## Picking one of the crystals of space group Pm that contain silicon by its formation energy

We have 10 crystals of space group Pm that contain silicon. We want one with a formation energy of -0.5926 eV/atom, give or take 0.0090 eV/atom. Each candidate is calculated in turn, using revPBE in SIESTA. To guide the choice, we use the mean atomic mass. It is known for all candidates, as listed below.

| candidate | mean atomic mass (u) |
|---|---|
| CoNi2PtSi4 | 60.47 |
| Ni4Si3Ge | 48.96 |
| NiPdPt2Si4 | 83.45 |
| Ni2PtIrSi4 | 77.13 |
| NiRu3Si4 | 59.28 |
| CoPdPt2Si4 | 83.48 |
| Co3PdSi3Ge | 55.01 |
| PdPt2RuSi4 | 88.75 |
| NiIr3Si4 | 93.46 |
| Ni3PdSi3Ge | 54.92 |

Here a rule from crystals of space group Pm that contain silicon helps. As the mean atomic mass goes up, the formation energy mostly goes down in these crystals. We choose accordingly.

The first candidate is Co3PdSi3Ge. Its formation energy comes out at -0.3713 eV/atom. Too high, so the next pick has a higher mean atomic mass. That is NiIr3Si4, at 93.46 u, and it comes out at -0.6194 eV/atom. Draw a straight line through the last two results. It puts the target at a mean atomic mass of about 89.31 u. Of the candidates left, PdPt2RuSi4 comes nearest, at 88.75 u. It gives -0.6185 eV/atom. Since the value is too low, a crystal with a lower mean atomic mass is chosen next. This is CoPdPt2Si4, with 83.48 u, and it gives -0.5779 eV/atom. After four runs, the search stops here. The results so far and the search rule point to a mean atomic mass between 83.48 u and 88.75 u. None of the untried candidates has a value in that range. The closest result was that of CoPdPt2Si4, at -0.5779 eV/atom.